# A target minimum direct gap sought across crystals of space group Imm2

Out of 10 crystals of space group Imm2, the search looks for one with a minimum direct gap of 0.33 eV ± 0.05 eV. Each candidate is calculated in turn with PBE in CP2K 2026.2. For reference, the volumes per atom of the candidates, taken from earlier calculations, are as follows.

```
candidate    volume per atom (Å³)
Zn7Te2Se2S3                  23.8
Al2Ga3As3P2                  22.6
Cd7Te2Se2S3                  30.0
Al4GaAs5                     23.8
ScGaInN3                     11.6
Al4GaIn2As7                  25.4
Ge3Sn3N8                     12.3
Al2Ga3Sb4P                   28.2
ScAlInN3                     11.1
Sr6SiGeO2                    26.6
```

The choice of candidate is guided by earlier results for crystals of space group Imm2: where the volume per atom is larger, the minimum direct gap is mostly smaller. Zn7Te2Se2S3 is taken first. Its minimum direct gap comes out as 0.81 eV. As the result exceeds the target, the next candidate should have a larger volume per atom. Cd7Te2Se2S3, with 30.0 Å³, yields 0.32 eV. The result is close enough to 0.33 eV, so this is the crystal that was looked for. The search took two runs.